**Which of the point defects in crystals that contain hafnium has the wanted change in volume per atom**

Our search covers 9 point defects in crystals that contain hafnium. The target is a change in volume per atom of -1.95 % with a tolerance of 0.10 %. Each step is one calculation with PBE+D3(BJ) in GPAW 26.7.0. For every candidate, the distance to the site's neighbours is already known from earlier calculations. Here they are.

| candidate | crystal structure | defect | mean distance to neighbours (Å) |
|---|---|---|---|
| HfSiTe | P4/nmm | Se-doped, cell of 24 atoms | 2.74 |
| Hf3TeSe3S2 | P3m1 | Sb-doped, cell of 36 atoms | 2.88 |
| ZrHfTiSe6 | P3m1 | Lu-doped, cell of 36 atoms | 2.73 |
| HfSnSeS3 | P3m1 | Cl-doped, cell of 24 atoms | 2.66 |
| HfTi4Se10 | P-3m1 | 3.33% Sb | 2.79 |
| Hf4TeSe6S | Pm | Br-doped, cell of 24 atoms | 2.79 |
| ZrHf2Se6 | P-3m1 | 16.7% P | 2.60 |
| ZrHf3Se3S5 | Pm | Cl-doped, cell of 24 atoms | 2.66 |
| Hf2TeSeS2 | Pm | Nb-doped, cell of 24 atoms | 2.53 |

Among point defects in crystals that contain hafnium, a larger distance to the site's neighbours has mostly gone with a larger change in volume per atom in earlier results. This helps us decide which candidate to try. First in line is Sb-doped Hf3TeSe3S2. The calculated change in volume per atom is 0.43 %. The value is above the target. We therefore choose Lu-doped ZrHfTiSe6, which has a smaller distance to the site's neighbours of 2.73 Å, and obtain 0.60 %. The rule of thumb fails for Lu-doped ZrHfTiSe6. Its result lies further from the target, so the distance to the site's neighbours does not tell the whole story. We go on. We are above the target, so the next crystal should have a smaller distance to the site's neighbours. Nb-doped Hf2TeSeS2 fits, with 2.53 Å, and gives -2.02 %. That value is near enough to the target, and we stop here with this crystal.